# Selection among films that contain antimony by band gap

Among 10 films that contain antimony, a crystal is sought whose band gap is 0.75 eV ± 0.04 eV. Candidates are calculated one by one with PBE in GPAW 26.7.0.

Known mean nearest-neighbour distance of the candidates (earlier calculations):

```
candidate        crystal structure                    film  mean nearest-neighbour distance (Å)
In2SbP(11-20)                 R-3m                   4.0 Å                               2.6353
CrSb2(101)                  I4/mcm                   4.3 Å                               2.9190
BaCd2Sb2(10-11)              P-3m1                  11.2 Å                               2.9847
Lu2YSb3(001)                     –  9 Å, Lu at the surface                               3.0243
Ga5Sb4As(100)                 Imm2                   4.3 Å                               2.5684
BaCdSbF(100)                P4/nmm                   4.6 Å                               2.6951
Al2InSb3(11-20)               P3m1                   9.0 Å                               2.7079
InSb2(001)                       –  7 Å, Sb at the surface                               3.3298
Ga2SbAs(11-20)                P3m1                   8.5 Å                               2.5224
NaZnSb(100)                 P4/nmm                  11.2 Å                               2.8627
```

Among films that contain antimony, a larger mean nearest-neighbour distance has in earlier results mostly gone with a smaller band gap. The choice of candidates follows this rule.

1. The first candidate is In2SbP(11-20), with a band gap of 0.00 eV.
2. The value is below the target, which calls for a smaller mean nearest-neighbour distance. Ga2SbAs(11-20), at 2.5224 Å, gives 1.11 eV.
3. From a straight line through the two latest results, the mean nearest-neighbour distance sought is about 2.5590 Å, so Ga5Sb4As(100), whose mean nearest-neighbour distance of 2.5684 Å is nearest among those remaining, is calculated next. It gives 1.03 eV.

For the target of 0.75 eV, the results so far and the search rule place the mean nearest-neighbour distance of the wanted crystal between 2.5684 Å and 2.6353 Å. None of the untried candidates falls within these bounds. The nearest value found was 1.03 eV, for Ga5Sb4As(100).